# Matching a required band gap within a set of crystals that contain magnesium

Among 12 crystals that contain magnesium, a crystal with a band gap of 2.23 eV (tolerance 0.10 eV) was sought. Each candidate was calculated in turn with r2SCAN in the unnamed plane-wave code. Structural relaxation had been done separately, with PBEsol.

For all candidates, the mean atomic mass was available beforehand, as listed below.

```
candidate	mean atomic mass (u)
Mg3CdO4 (Pm)	31.17
Mg5Se2S3 (Cm)	37.56
MgZnTe2 (P-4m2)	86.22
Mg2Co3Ni3C2 (P-4m2)	42.55
MgZnO2 (C2/m)	30.42
MgAu2Sn2Pb (R3m)	143.81
SrMg2Ag (P4/mmm)	61.03
Mg2Zn3Te5 (R3m)	88.28
Mg5Zn3O8 (R3m)	27.85
MgHg2 (C2/m)	141.83
Li2Mg4CoAu (R-3m)	45.88
MgCoO2 (R-3m)	28.81
```

For crystals that contain magnesium, earlier results indicated that the band gap was mostly smaller where the mean atomic mass was higher. The search made use of this. MgZnO2 was calculated first. Its band gap came out at 2.95 eV. To bring the value down, a higher mean atomic mass was needed. Li2Mg4CoAu, at 45.88 u, was calculated and returned 0.00 eV. Drawing a straight line through the last two points gave a mean atomic mass of about 34.19 u. Mg3CdO4, with 31.17 u, was nearest among those left and yielded 2.30 eV. The requirement was met, and no further crystals were examined.